# Tuning the lattice parameter a of ZrWMo4N6 (P3m1) by pressure

To establish the pressure at which the lattice parameter a of ZrWMo4N6 (P3m1) equaled 2.869 Å to within 0.001 Å, a series of PET-OMat-S calculations was run in UPET. Only the settings 0, 2, 4 and 8 GPa were available for the calculations.

We started at 0 GPa and obtained 2.876 Å. The next step followed from the fact that pressure usually shortens the lattice parameters. Given that the value so far was too high, 4 GPa was evaluated and produced 2.862 Å. A linear estimate from the last two runs placed the target near 2.0 GPa. The run at 2 GPa, the closest available setting, yielded 2.869 Å. This met the target of 2.869 Å within the tolerance, completing the search after three runs.